# Target mean nearest-neighbour distance search in crystals that contain oxygen

This search goes through 12 crystals that contain oxygen, calculating the mean nearest-neighbour distance of each in turn with SevenNet-l3i5 in SevenNet, until one reaches 2.201 Å within 0.020 Å.

Known values of mean atomic mass for the candidates are as follows.

| candidate | mean atomic mass (u) |
|---|---|
| Ba2YNbO6 (P4/mmm) | 55.2 |
| Na2GaCoO4 (C2/m) | 29.8 |
| Lu2O3 (Ia-3) | 79.6 |
| ZrHfGe2O6 (Amm2) | 51.1 |
| Ge2SnO6 (C222) | 40.0 |
| BaZrNbSnO6 (F-43m) | 53.6 |
| HfTiPb2O6 (R3m) | 73.7 |
| La3ScO (Pm-3m) | 95.5 |
| Al2O3 (R-3) | 20.4 |
| Ti2SO3 (Amm2) | 29.3 |
| Ta3NbO10 (Amm2) | 56.8 |
| NaSbO3 (Cmcm) | 38.5 |

For crystals that contain oxygen, a higher mean atomic mass has mostly gone with a larger mean nearest-neighbour distance in earlier results. The choice is guided by that.

1. Starting with La3ScO gives 2.758 Å.
2. Above target, so the search moves to a lower mean atomic mass: ZrHfGe2O6 at 51.1 u gives 1.958 Å.
3. Drawing a straight line through the last two points suggests a mean atomic mass of roughly 64.6 u, so Ta3NbO10 (56.8 u) is next. It gives 1.882 Å.
4. This time the rule fails: Ta3NbO10 moves away from the target, so more than mean atomic mass is at play. The search proceeds. With the value too low, Lu2O3 is tried next for its higher mean atomic mass of 79.6 u. Result: 2.199 Å.

The search ends here, after four runs: this crystal meets the target, 2.201 Å.